The runs below search for the biaxial strain in the (100) plane that gives Ti3TaNb4Ru8 (P4mm) a density of 10.06 g/cm³, allowing 0.01 g/cm³ either way. They were done with PBE in VASP. Calculations exist at -0.5, 0, +0.5 and +1 %. Settings in between were not run.

The search starts at 0 %, where the result is 10.11 g/cm³. So far the value is too high. It is known that stretching a crystal usually lowers its density. This points to +1 % as the next setting, and the run there gives 9.99 g/cm³. Drawing a straight line through the last two results puts the target near +0.42 %. The closest setting that can be used is +0.5 %, and it gives 10.05 g/cm³. The result is within the tolerance, so the search stops here.